## Control of the volume per atom of In7As3P4 (Cm) by biaxial strain in the (001) plane

PBEsol+D3(BJ) calculations with SIESTA locate the biaxial strain in the (001) plane giving In7As3P4 (Cm) a volume per atom of 26.02 Å³ (tolerance 0.08 Å³). The accessible settings are restricted to -1.2, 0, +1.2 and +2.4 %.

A first calculation at 0 % yields 26.16 Å³.

The value is too high. Since stretching a crystal usually gives it more volume, the next setting is −1.2 %, which gives 25.77 Å³.

Settings −1.2 % and 0 % are neighbours whose results enclose the target of 26.02 Å³. Neither is within tolerance, so no setting qualifies. The closest result, 26.16 Å³, comes from 0 %. A linear estimate places the target at about −0.4 %.